# Finding the pressure that gives CaZrO3 (cubic perovskite) the wanted lattice parameter a

The task is to determine the pressure that brings the lattice parameter a of CaZrO3 (cubic perovskite) to 4.0838 Å ± 0.0020 Å, by calculations with rigid-ion Morse in LAMMPS. The accessible settings are limited to 0, 1.5, 3 and 6 GPa.

The first run, at 0 GPa, gives 4.1243 Å. The current result is too high, and pressure usually shortens the lattice parameters. This points to 1.5 GPa as the next setting. The run there gives 4.1135 Å.

A linear estimate from the last two results puts the target near 5.6 GPa. The closest setting available, 6 GPa, gives 4.0835 Å. The target was 4.0838 Å. This result is within the tolerance, so no further run is needed.

All runs are collected in the following table, in chronological order.

```
pressure (GPa),a (Å)
0,4.1243
1.5,4.1135
6,4.0835
```